A screen of crystals that contain nitrogen by density

The runs below search 11 crystals that contain nitrogen for one whose density is 15.7 g/cm³, allowing 0.2 g/cm³ either way. Each run covers one candidate and uses revTPSS in VASP.

The table below lists the mean atomic mass of each candidate, which was known before the search began.

```
candidate  structure  mean atomic mass (u)
GaAl3N4        P-43m                 25.84
NbVN2         P4/mmm                 42.97
AlIn2PN2       I-4m2                 52.60
GaN          WC type                 41.87
TaWN2          P-3m1                 98.20
TaNb2N3        P-6m2                 68.13
YIn3N4          Cmmm                 61.17
ScGaIn2N4         Cm                 50.04
MoSiN2        P4/mmm                 38.01
Sc3AlInN5        R3m                 34.67
YInN2          P-3m1                 57.94
```

Among crystals that contain nitrogen, earlier results suggest that a higher mean atomic mass mostly goes with a higher density. The search uses this to choose the next candidate.

GaN is calculated first, with a result of 7.0 g/cm³. That is below the target. The next candidate therefore has a higher mean atomic mass: TaWN2, at 98.20 u, which gives 15.6 g/cm³. It matches the target of 15.7 g/cm³, so the search ends here.